Using UPET with PET-OMAD-S, a series of runs is made to locate the pressure at which the lattice parameter c of NiGe (Pnma) matches 5.616 Å to within 0.008 Å. Runs may be carried out at 0, 3, 6 and 9 GPa, and at no other settings.

Run one is made at 3 GPa and gives 5.665 Å. It is known that pressure usually shortens the lattice parameters. With the present value too high, the search therefore moves to 6 GPa, which returns 5.618 Å. That lies within tolerance of the target of 5.616 Å, and the search stops after two runs.